This brief searches 10 crystals that contain indium for one whose effective electron mass is 0.06 mₑ, to within 0.01 mₑ. Each candidate is calculated in turn with revPBE+D3(BJ), using CP2K 2026.2. The structures used here come from an earlier relaxation with PBEsol.

The minimum direct gap of each candidate is known from earlier calculations and is listed below.

| candidate | structure | minimum direct gap (eV) |
|---|---|---|
| AlGa2In2P5 | R3m | 1.001 |
| Al3GaInSb5 | Imm2 | 0.688 |
| Al2Ga2InAs5 | I-4m2 | 0.727 |
| GaInN2 | Cm | 0.569 |
| AlGaIn2S6 | P-6m2 | 0.403 |
| NaInO2 | R-3m | 2.254 |
| Al4GaInN6 | P3m1 | 1.579 |
| Al3GaInAs5 | Imm2 | 1.033 |
| AlIn2Cu3O6 | C2/m | 1.211 |
| Al3GaInP5 | Imm2 | 1.538 |

Earlier results indicate that, for crystals that contain indium, the effective electron mass is mostly larger where the minimum direct gap is larger. The choice of candidates follows this pattern.

We start with AlGa2In2P5, which gives 0.12 mₑ.

Since the value is too high, we turn to Al3GaInSb5, with a smaller minimum direct gap of 0.688 eV. The result is 0.06 mₑ.

With this result, the search has found its crystal after two runs.